Which share of P replaced by Te brings the distance to the site's neighbours of AlP (wurtzite) to 2.6675 Å? We accept results within 0.0030 Å. Each run is done with the unnamed plane-wave code at the r2SCAN level. The list of possible settings is fixed: 0, 4.17, 6.25 and 12.5 %. Runs at other settings are not possible.

The search begins at 12.5 %, with a result of 2.6864 Å. The opening run used one end of the settings. Its value is above what we want. Only the settings on one side can help now. With 4.17 %, the result is 2.6663 Å. That is within the tolerance of the target. The search ends here.